### Which of the crystals of space group I-4m2 reaches the target maximum zone-centre phonon frequency without LO shift

The target is a maximum zone-centre phonon frequency without LO shift of 775.61 cm⁻¹, within 20.00 cm⁻¹, among 11 crystals of space group I-4m2. We evaluate the candidates singly with SevenNet-0 in SevenNet 0.13.0. The table lists the mean atomic mass of each candidate, which is already known.

```
candidate,mean atomic mass (u)
GaIn2P3,65
BaNbMnP2,69
Ga2PbTe4,122
Sc2TeSe2,75
GaIn4As2P3,77
La3Ge2N3O4,56
ScAl2N3,23
ZrVRuSi2,60
Au2PdPbO4,96
CsKNClO8,29
HfVO4,49
```

Earlier results for crystals of space group I-4m2 show that those with a higher mean atomic mass mostly have a lower maximum zone-centre phonon frequency without LO shift. This guides the choice of candidates.

1. We begin with CsKNClO8, which gives 988.00 cm⁻¹.
2. Since the value lies above the target, we choose a higher mean atomic mass and calculate La3Ge2N3O4 (56 u), which gives 777.89 cm⁻¹.

This crystal meets 775.61 cm⁻¹, and the search concludes.